Which of the crystals of space group I-43d has the wanted formation energy

There are 14 crystals of space group I-43d to choose from. We want one whose formation energy is -1.308 eV/atom, within 0.040 eV/atom, and we calculate one candidate at a time with r2SCAN in VASP. Before we begin, it helps to see what is known. Earlier calculations give the following mean nearest-neighbour distances for the candidates.

```
candidate  mean nearest-neighbour distance (Å)
Ge3N4                                     1.85
La3Pt3Bi4                                 2.94
La3Pt3Sb4                                 2.88
Ba4Bi3                                    3.57
Sn3N4                                     2.06
Ba4Sb3                                    3.52
La2C3                                     1.88
Ba4As3                                    3.32
Hf3As4                                    2.75
La3Pd3As4                                 2.76
Lu2C3                                     1.78
Zr3P4                                     2.70
La3Au3As4                                 2.82
Zr3As4                                    2.79
```

Earlier results for crystals of space group I-43d show that those with a larger mean nearest-neighbour distance mostly have a lower formation energy. We use this to guide the choice.

We start the search with Lu2C3 and obtain -0.438 eV/atom. The value is above the target. We therefore choose La3Pt3Sb4, which has a larger mean nearest-neighbour distance of 2.88 Å, and obtain -1.212 eV/atom. Drawing a straight line through the last two results, we expect the target near a mean nearest-neighbour distance of 3.02 Å. The closest remaining candidate is La3Pt3Bi4 at 2.94 Å, and it gives -1.033 eV/atom. The rule of thumb fails for La3Pt3Bi4. Its result lies further from the target, so the mean nearest-neighbour distance does not tell the whole story. We go on. We are above the target, so the next crystal should have a larger mean nearest-neighbour distance. Ba4As3 fits, with 3.32 Å, and gives -1.312 eV/atom. That is close enough to -1.308 eV/atom, and the search ends with this crystal.